# Finding the pressure that gives HC2 (P2_1/c) a chosen minimum direct gap

This part searches for a value of the pressure that brings the minimum direct gap of HC2 (P2_1/c) to 2.43 eV. Results within 0.01 eV count as a match. The method is r2SCAN+D3(BJ), and the program is the unnamed code. The set of possible settings is 0, 2, 4 and 6 GPa, and no others can be run.

At 0 GPa, the first run gives 2.67 eV. A value above the target at the end of the range leaves only one direction open. The run with 2 GPa comes next and gives 2.53 eV. Following a straight line through the last two points, the target lies near 3.4 GPa. The next run is therefore at 4 GPa. It gives 2.44 eV. The target of 2.43 eV is met within the tolerance. The search took three runs.

The table below lists all runs described above, in the order they were made.

```json
[
  {"pressure (GPa)": 0, "minimum direct gap (eV)": 2.67},
  {"pressure (GPa)": 2, "minimum direct gap (eV)": 2.53},
  {"pressure (GPa)": 4, "minimum direct gap (eV)": 2.44}
]
```